## On the biaxial strain in its plane at which W2MoSe3S3 (single layer) attains a set minimum direct gap

At which biaxial strain in its plane does the minimum direct gap of W2MoSe3S3 (single layer) come to 1.300 eV, within 0.020 eV? Calculations with PBE, run in VASP, are used to answer this. Only the settings 0, +1, +2 and +3 % can be used for runs.

A first run at 0 % gives 1.617 eV. The result from the first run, made at one end of the settings, is too high. The search is thus confined to one side, and +1 % follows. The value obtained is 1.503 eV.

A straight line through the last two runs reaches the target at about +2.8 %. The nearest available setting, +3 %, gives 1.303 eV. This result lies within the tolerance, so no further runs are needed. Total: three runs.